Dependence of the mean nearest-neighbour distance of ZrWC2 (P-6m2) on biaxial strain in the (0001) plane

The target is a mean nearest-neighbour distance of 2.2259 Å for ZrWC2 (P-6m2), within 0.0020 Å. The corresponding biaxial strain in the (0001) plane is located by a sequence of PBEsol calculations in GPAW 26.7.0. The available runs are restricted to -1.2, 0, +1.2 and +2.4 %, and no intermediate settings can be computed.

The search begins at +1.2 %, where the value is 2.2430 Å. The current value is too high. It is known that stretching a crystal usually moves its atoms apart. The search therefore moves to -1.2 %, which yields 2.2188 Å. A straight line through the last two runs reaches the target at about -0.5 %. The nearest available setting, 0 %, gives 2.2305 Å. Neither -1.2 % nor 0 % gives a result within the tolerance, although they are neighbouring settings and the target, 2.2259 Å, lies between their results. The closest result is 2.2305 Å, for 0 %. A linear estimate places the target at about -0.5 %.